# Matching a set band gap for WMoSeS3 (P3m1) by varying the biaxial strain in the (0001) plane

This entry records a search for the biaxial strain in the (0001) plane that brings the band gap of WMoSeS3 (P3m1) to 0.96 eV, with a tolerance of 0.02 eV. Each run uses G0W0@PBE in ABINIT. Before these calculations, the structures had been relaxed using PBE+D3(BJ). Calculations are available only at -3, -1.5, 0, +1.5 and +3 %.

The initial calculation, at 0 %, returns 1.22 eV. This lies above the target. To establish the direction, a second run is carried out at +3 %, which gives 0.96 eV. This meets the target within the tolerance, so the search is complete after two runs.